Searching among crystals of space group I4/mmm for a given density

There are 11 crystals of space group I4/mmm to choose from. We want one whose density is 12.922 g/cm³, within 0.200 g/cm³, and we calculate one candidate at a time with LDA in Quantum ESPRESSO 7.5. We start from what is known. The following table lists the mean atomic mass of each candidate.

\begin{tabular}{lr}
\hline
candidate & mean atomic mass (u) \\
\hline
Al3In & 49 \\
YAg2 & 102 \\
CaNi2Ge2 & 61 \\
TaAl3 & 65 \\
Cu & 64 \\
CaRh2Ge2 & 78 \\
YRu2Si2 & 69 \\
VAl3 & 33 \\
Ti2Ta2PN3 & 66 \\
C & 12 \\
Hf2Cd & 156 \\
\hline
\end{tabular}

In earlier results for crystals of space group I4/mmm, crystals with a higher mean atomic mass mostly show a higher density. The choice of candidate follows this trend.

1. We begin with YRu2Si2. Its density comes out as 7.242 g/cm³.
2. That is too low, so next we pick a crystal with a higher mean atomic mass: Hf2Cd, at 156 u. It gives 12.874 g/cm³.

This is within the tolerance of the target, so this crystal is the one we were looking for.